### Selecting from films with (001) faces by surface energy

Among 15 films with (001) faces, one with a surface energy of 1.031 J/m², within 0.050 J/m², is sought. Candidates are calculated one at a time with PBE in Quantum ESPRESSO 7.5. The table lists the mean nearest-neighbour distance for each candidate, taken from earlier calculations.

```
candidate    crystal structure    film  mean nearest-neighbour distance (Å)
MnS(001)             rock salt  20.4 Å                                 2.52
MgPb(001)                 C2/m   5.4 Å                                 3.18
SiGeO4(001)             P2_1/c   9.4 Å                                 1.74
PdSi(001)               P4/nmm  15.1 Å                                 2.46
ZrPtSi(001)               Pnma   3.8 Å                                 2.49
PdBi2(001)                C2/m   5.6 Å                                 2.81
NaHg(001)                 Cmcm   8.0 Å                                 3.14
ScN(001)             rock salt   6.8 Å                                 2.20
HfTiO4(001)               P2/c   7.7 Å                                 1.95
ZrO2(001)             I4_1/amd   8.1 Å                                 2.08
CoAs(001)                 Pnma   5.9 Å                                 2.33
AgCl(001)            rock salt  16.8 Å                                 2.78
CdAg2(001)                Immm  18.0 Å                                 2.92
TaNO(001)               P2_1/c   5.2 Å                                 1.92
TaC(001)             rock salt  11.2 Å                                 2.19
```

For films with (001) faces, earlier results show that the surface energy is mostly lower when the mean nearest-neighbour distance is larger, so the next candidate is chosen with that in mind.

1. The first calculation, for ScN(001), gives 1.197 J/m².
2. Too high, so the search moves to a larger mean nearest-neighbour distance. CoAs(001), at 2.33 Å, gives 1.060 J/m².

Its result matches the target of 1.031 J/m² within the tolerance, and the search stops after two runs.